The search concerns which of 9 point defects in crystals that contain nitrogen has a defect formation energy of 4.725 eV to within 0.200 eV. Candidates are evaluated one by one using MACE-MPA-0 in MACE.

Below, the candidates are given with the outward shift of the neighbours known from earlier calculations.

\begin{tabular}{lrrr}
\hline
candidate & crystal structure & defect & mean outward shift of neighbours (Å) \\
\hline
Zr6CN3 & R3 & C-on-N antisite (site 3 of 3), cell of 30 atoms & 0.02 \\
AlBN2 & P-4m2 & Al vacancy, cell of 31 atoms & 0.09 \\
HfTiN & Pmn2\_1 & Hf-on-Ti antisite, cell of 24 atoms & 0.05 \\
Si2N2O & Cmc2\_1 & Si vacancy, cell of 29 atoms & 0.14 \\
Al2PN & P3m1 & Al vacancy (4-fold site), cell of 35 atoms & 0.26 \\
Al3InN4 & P3m1 & N vacancy (site 2 of 4), cell of 31 atoms & -0.01 \\
Y2Sc2InN5 & R3m & Sc-on-Y antisite (site 1 of 2), cell of 30 atoms & -0.08 \\
Sc3AlGa2N6 & Cm & Ga vacancy (site 1 of 2), cell of 35 atoms & 0.28 \\
Zr2Hf3CN4 & Cm & Zr vacancy (next to 6 N), cell of 29 atoms & 0.08 \\
\hline
\end{tabular}

The choice of candidates is guided by earlier results for point defects in crystals that contain nitrogen, in which those with a larger outward shift of the neighbours mostly show a higher defect formation energy.

Calculation of the first candidate, the Zr vacancy in Zr2Hf3CN4, gives 2.653 eV. The result lies below the target, and the next candidate is therefore the Si vacancy in Si2N2O, whose outward shift of the neighbours is larger at 0.14 Å. A value of 12.150 eV is obtained. A linear estimate from the last two results puts the target near an outward shift of the neighbours of 0.09 Å. The nearest remaining candidate, the Al vacancy in AlBN2, with 0.09 Å, yields 4.733 eV. With this value, the target of 4.725 eV is reached, and this crystal was taken as the answer after three runs.